At which strain along [100] under uniaxial stress does the volume per atom of Ir2RuWO8 (Cmm2) reach 10.818 Å³, within 0.008 Å³? PBEsol calculations in VASP 6.6.1 answer this. The answer is limited to the computed settings, which are 0, +1, +2 and +3 %.

The search begins at 0 % with a result of 10.777 Å³. The last result is too low. As stretching a crystal usually gives it more volume, the next candidate is +1 %, whose run gives 10.819 Å³. This value is close enough to 10.818 Å³, so no further runs are needed. Total: two runs. Interpolating between runs gives about +0.98 % for exactly 10.818 Å³.